## Using the pressure to bring the volume per atom of Ge2NF (Aem2) to a chosen value

What we set out to find was the pressure that brought the volume per atom of Ge2NF (Aem2) to 14.396 Å³ within 0.050 Å³, using rev-vdW-DF2 calculations in VASP. Only the settings 0, 1.5, 3 and 4.5 GPa are admissible for the calculations.

Our first try was at 4.5 GPa, which came out at 13.820 Å³. At this point the value was too low. We knew that pressure lowers the volume per atom, so we moved to 1.5 GPa, which gave 14.415 Å³.

This was close enough to 14.396 Å³, so no further runs were needed. Interpolating between the runs, we found that exactly 14.396 Å³ would have been reached at about 1.60 GPa.